Search among crystals of space group C2/m that contain oxygen for a target mean nearest-neighbour distance

This entry searches 13 crystals of space group C2/m that contain oxygen for one with a mean nearest-neighbour distance of 1.78 Å, within 0.01 Å. Candidates are calculated one by one with PBEsol in VASP 6.6.1. Known mean atomic mass for each candidate:

```
candidate,mean atomic mass (u)
Lu2AlGaO6,54
CaV2O6,26
Ti5NbO12,29
In3Au5O4,116
La4InCuO8,62
GeSn3O8,46
NbV3O8,31
Ag2TeO3,65
Ta6O,157
Lu2Sn2O7,64
La2YAg3O6,66
Y4BiAsO4,70
FeCoBi2O6,63
```

In earlier data on crystals of space group C2/m that contain oxygen, candidates whose mean atomic mass is higher mostly also have a mean nearest-neighbour distance that is larger. The next pick relies on this. La2YAg3O6 is calculated first. It gives 2.10 Å. The result is above the target. Ti5NbO12 has a lower mean atomic mass (29 u) and is tried next. It gives 1.95 Å. Too high, so the search moves to a lower mean atomic mass. CaV2O6 has 26 u and gives 1.78 Å. This is the crystal searched for. The search ends.